# A crystal with a chosen formation energy among crystals that contain tungsten

Among 8 crystals that contain tungsten, we look for one with a formation energy of -2.69 eV/atom, within 0.01 eV/atom. Each candidate is calculated in turn with r2SCAN in VASP. Known from earlier work, the mean nearest-neighbour distance of each candidate is shown below.

| candidate | structure | mean nearest-neighbour distance (Å) |
|---|---|---|
| TaWC2 | Pmm2 | 2.22 |
| TaW | Ama2 | 2.65 |
| ZnCd5W2N8 | P1 | 2.00 |
| HfWO5 | Pmc2_1 | 1.85 |
| CrW2MoC4 | Cm | 2.14 |
| WMo3N4 | C2/m | 2.16 |
| WP2 | I4/mcm | 2.34 |
| Ta2AlW | P4_2/mmc | 2.62 |

Earlier results for crystals that contain tungsten show that those with a larger mean nearest-neighbour distance mostly have a higher formation energy. This guides the choice among the candidates.

The first candidate is Ta2AlW, with a formation energy of -0.13 eV/atom. The result is above the target. We turn to HfWO5, whose mean nearest-neighbour distance is smaller at 1.85 Å, and obtain -2.69 eV/atom. This result lies within the tolerance, which identifies the crystal being searched for.